This search looks for the biaxial strain in the (001) plane that brings the maximum zone-centre phonon frequency without LO shift of Cd2Rh (P4/mmm) to 218.69 cm⁻¹, within 0.70 cm⁻¹, using PBEsol in VASP. Runs are possible only at -0.8, 0, +0.8 and +1.6 %.

At 0 % the result is 228.87 cm⁻¹. The result lies above the target, so a second run at +1.6 % is needed to find the direction. It gives 218.84 cm⁻¹. This is within the tolerance, so the search ends.